The aim is to determine at which pressure the lattice parameter a of CoCuAu (P3m1) reaches 2.6854 Å, within 0.0030 Å. This is addressed with calculations at the EAM level in LAMMPS. Calculations are available only at 0, 2.5, 5, 7.5 and 10 GPa.

A first calculation at 0 GPa yields 2.7136 Å. Pressure usually shortens the lattice parameters, as is known. As the value so far is too high, the search continues with 2.5 GPa, which produces 2.6984 Å. The last two results, joined by a straight line, point to about 4.6 GPa. The nearest available setting is used, at 5 GPa, and gives 2.6842 Å. The result meets the target of 2.6854 Å within the tolerance, so the search stops after three runs.